Search over biaxial strain in the (100) plane for a chosen in-plane stress in Sr2RuSnO6 (I4/m)

Runs with PBE in VASP are used to find the biaxial strain in the (100) plane at which Sr2RuSnO6 (I4/m) has an in-plane stress of -1.295 GPa, to within 0.300 GPa. Calculations are available only at the following settings: -1, -0.5, +0.5 and +1 %.

The search begins at +1 %, which gives 2.442 GPa. The next run uses -0.5 % and gives -1.303 GPa. This choice follows from the value so far being too high, since more stretching needs more tensile stress.

The result agrees with the target of -1.295 GPa within the tolerance, so the search stops here. By interpolation, the value would be exactly -1.295 GPa at about -0.497 %.